This section asks one question. What strain along [11-20] under uniaxial stress gives ScGa2N3 (P6_3mc) a minimum direct gap of 1.99 eV, within 0.01 eV? Runs with PBE in VASP 6.6.1 settle it. Only the settings 0, +0.8, +1.6 and +2.4 % are available for runs.

We start at 0 %. The result is 2.08 eV. The search started from an extreme setting. That run gave a value that was too high. All remaining settings therefore lie on one side. The next choice was +1.6 %, which gave 1.99 eV. This is within the tolerance, and the search ends.